**Volume per atom of ScInO3 (R3c) against pressure, aiming for a target value**

Runs with PBEsol in CP2K are used to pin down the pressure at which the volume per atom of ScInO3 (R3c) equals 12.305 Å³, to within 0.040 Å³. Only 0, 3, 6, 9 and 12 GPa are on offer as run settings.

The first run, at 9 GPa, gives 11.715 Å³. 6 GPa was chosen next because pressure lowers the volume per atom and the last value was too low. It comes out at 11.892 Å³.

The last two runs, joined by a straight line, point to roughly −1.0 GPa. Running at 0 GPa, the nearest available, gives 12.292 Å³. That is within the tolerance of the target, so the search stops here after three runs.

All runs so far, in the order they were made:

\begin{tabular}{lr}
\hline
pressure (GPa) & volume per atom (Å³) \\
\hline
9 & 11.715 \\
6 & 11.892 \\
0 & 12.292 \\
\hline
\end{tabular}